Which of 9 zinc vacancies has a defect formation energy of 6.165 eV, within 0.200 eV? We calculate the defect formation energy for one candidate at a time, using r2SCAN in the unnamed code.

Earlier calculations give the outward shift of the neighbours of each candidate. The table below lists these values.

| candidate | crystal structure | defect | mean outward shift of neighbours (Å) |
|---|---|---|---|
| Zn5TeSe3S | Imm2 | Zn vacancy (site 2 of 5), cell of 29 atoms | -0.23 |
| Mg2Zn3S5 | R3m | Zn vacancy (site 2 of 3), cell of 29 atoms | 0.06 |
| MgZn6Te7 | R3m | Zn vacancy (site 2 of 6), cell of 41 atoms | -0.13 |
| Zn3TeO6 | R3 | Zn vacancy (site 1 of 3), cell of 39 atoms | 0.13 |
| ZnSe | R3m | Zn vacancy (site 2 of 4), cell of 31 atoms | -0.08 |
| MgZn7O8 | Amm2 | Zn vacancy (site 2 of 4), cell of 31 atoms | 0.19 |
| ZnAlInO4 | R3m | Zn vacancy, cell of 48 atoms | 0.12 |
| TiZnO3 | R-3 | Zn vacancy, cell of 39 atoms | 0.12 |
| ZnGeSb2 | I-42d | Zn vacancy, cell of 31 atoms | -0.27 |

Earlier results for zinc vacancies show that those with a larger outward shift of the neighbours mostly have a higher defect formation energy. We use this to guide the choice.

1. The search opens with the Zn vacancy in Zn5TeSe3S, whose defect formation energy turns out to be 2.499 eV.
2. The value is below the target. We therefore choose the Zn vacancy in Mg2Zn3S5, which has a larger outward shift of the neighbours of 0.06 Å, and obtain 4.844 eV.
3. The result falls short of the target. So we look for a larger outward shift of the neighbours and take the Zn vacancy in Zn3TeO6, with 0.13 Å. Its result is 6.192 eV.

The result lies within the tolerance, so we have found the crystal we wanted after three runs.